The question in this part is which of 12 crystals of space group C2/m has a volume per atom of 13.4 Å³, within 0.2 Å³, where the volume per atom is calculated for one candidate at a time with PBE+U in VASP.

For each candidate, the mean atomic mass is already known, as shown in the table below.

\begin{tabular}{lr}
\hline
candidate & mean atomic mass (u) \\
\hline
Mg4FeO5 & 23.31 \\
Ni2N2O7 & 23.40 \\
LaCr7O12 & 34.74 \\
K2Ti7Mn2O19 & 27.57 \\
Li3Mn4CoO8 & 26.72 \\
Zn3CrNi3O8 & 36.81 \\
FeAgS2O8 & 29.65 \\
Ca2Ni9O13 & 34.02 \\
Ba6V2ZnO12 & 56.34 \\
Li2Mn2BiO6 & 38.98 \\
BaNiC2O6 & 31.60 \\
Ba5Cr5O14 & 48.78 \\
\hline
\end{tabular}

Since earlier results for crystals of space group C2/m show that a higher mean atomic mass generally comes with a larger volume per atom, this was used as a guide in the search.

The first candidate is Zn3CrNi3O8, whose volume per atom comes out as 10.3 Å³. The value is below the target, so the search moves to a candidate with a higher mean atomic mass. This is Ba6V2ZnO12, whose mean atomic mass is 56.34 u, and it gives 15.7 Å³. A linear estimate from the last two results places the target near a mean atomic mass of 48.02 u. Among the candidates left, Ba5Cr5O14 is closest at 48.78 u, and its result is 14.7 Å³. The last two results give a straight line that reaches the target at a mean atomic mass of roughly 38.95 u, and Li2Mn2BiO6, whose mean atomic mass of 38.98 u is nearest among those left, gives 12.5 Å³. After four runs, the search ends without a match. Judging from the results so far and the rule that guided the search, the crystal we are looking for should have a mean atomic mass between 38.98 u and 48.78 u, yet none of the candidates still untried falls in that range. The closest result came from Li2Mn2BiO6, with 12.5 Å³.